The lattice parameter a of AgBr (rock salt) should reach 5.781 Å, within 0.010 Å. The share of Br replaced by Cl needed for this is found by PBE calculations in VASP 6.6.1. Calculations are available only at 0, 25, 50, 75 and 100 %.

Starting at 100 %, the result is 5.605 Å. With the value of the first run too low at the extreme setting, the search can proceed in one direction only. It continues with 50 %, giving 5.729 Å.

By linear estimate from the last two runs, the target lies at about 29 %. The run at 25 %, the nearest setting available, gives 5.785 Å. This is within tolerance of the target, 5.781 Å, and the search ends after three runs.